# Search among crystals that contain aluminium for a crystal with a set effective electron mass

It is to be found which of 9 crystals that contain aluminium reaches an effective electron mass of 0.52 mₑ to within 0.02 mₑ. For this, r2SCAN calculations in VASP are run on one candidate at a time.

The minimum direct gap of each candidate, as known from earlier calculations, is listed in the following table.

```
candidate,minimum direct gap (eV)
Al3Ga4As7 (Cm),1.6
La2YAl3O9 (P-3m1),4.0
Al2GaIn2As5 (R3m),0.6
Al3In2BN6 (Cm),2.0
Lu2ScAlO6 (I4/m),4.2
AlGaIn2S6 (P-6m2),0.8
ScAl2B5P8 (Cm),0.6
Al4SbAsP2 (Pmm2),1.0
AlGaInAs3 (Cm),1.0
```

In choosing candidates, use is made of earlier results for crystals that contain aluminium, in which a larger effective electron mass was mostly found where the minimum direct gap was larger. A first calculation was made for ScAl2B5P8, giving 0.35 mₑ. The value is too low. The search moves to a larger minimum direct gap. For Al3Ga4As7, with 1.6 eV, the result is 0.09 mₑ. The result for Al3Ga4As7 moved away from the target, against the rule of thumb, so the minimum direct gap is evidently not all that counts. The search was continued. To bring the result up, a candidate with a larger minimum direct gap is needed. The next calculation is for La2YAl3O9, with a minimum direct gap of 4.0 eV, and gives 0.53 mₑ. The target is reached with La2YAl3O9, whose result is 0.53 mₑ, after three runs.